The task is to find, among 11 crystals of space group P6_3/mmc, one with a mean nearest-neighbour distance of 2.6003 Å ± 0.0500 Å. Candidates are calculated one after another with r2SCAN in VASP.

For every candidate, the mean atomic mass is known in advance:

```
candidate,mean atomic mass (u)
ReP2,82.7
NbN,53.5
Ta3SiC2,99.2
HfNi2Sb,104.4
MgMoN2,37.1
YAgO2,57.2
AlInO3,38.0
KS,35.6
HgSn3,139.2
Ba3Ta2PbO9,75.0
GeO2,34.9
```

The choice of candidates is guided by a trend seen in earlier results for crystals of space group P6_3/mmc: where the mean atomic mass is higher, the mean nearest-neighbour distance is mostly larger as well.

NbN is calculated first, and its mean nearest-neighbour distance is 2.2113 Å.

The value is too low. We move to a higher mean atomic mass and take ReP2 (82.7 u), which gives 2.3910 Å.

A straight line through the last two results puts the target at a mean atomic mass of about 116.7 u. Of the remaining candidates, HfNi2Sb comes nearest (104.4 u), and it gives 2.5735 Å.

That is within the tolerance, so this is the crystal the search was meant to find.